# Screening crystals that contain iron for a target maximum instantaneous d-shell moment

Which of 12 crystals that contain iron has a maximum instantaneous d-shell moment of 2.84 μB, within 0.05 μB? I calculate the maximum instantaneous d-shell moment with PBEsol+DMFT in w2dynamics, one candidate at a time. Before these calculations, I relaxed the crystal structures with PBEsol. The calculations assume a paramagnet at 600 K.

The maximum lasting d-shell moment of each candidate is known from earlier calculations and is listed below.

| candidate | structure | max. lasting moment of a d shell (μB) |
|---|---|---|
| AlFe3 | Fm-3m | 2.21 |
| FeCoPtMo | P4/nmm | 2.35 |
| ZnFe2Co4Si | P4/nmm | 2.51 |
| FePd3 | P4/mmm | 2.97 |
| FeCu7 | Fm-3m | 2.36 |
| FeNiPd2 | P4/mmm | 2.89 |
| Fe2PdPt | Pmmm | 2.63 |
| TaFe3 | Cu3Au type | 0.74 |
| MnFe | CsCl type | 1.96 |
| FeSiGe | I4/mmm | 0.25 |
| YFe2Ge2 | I4/mmm | 0.62 |
| ZnFe2Co4Si | P4/mmm | 2.53 |

Earlier results for crystals that contain iron show that those with a larger maximum lasting d-shell moment mostly have a larger maximum instantaneous d-shell moment. I use this to choose the next candidate.

For TaFe3, the first candidate, the maximum instantaneous d-shell moment comes out as 1.89 μB. The result is below the target. Next is Fe2PdPt, with a larger maximum lasting d-shell moment of 2.63 μB, which gives 2.84 μB. This crystal meets the target, and I end the search.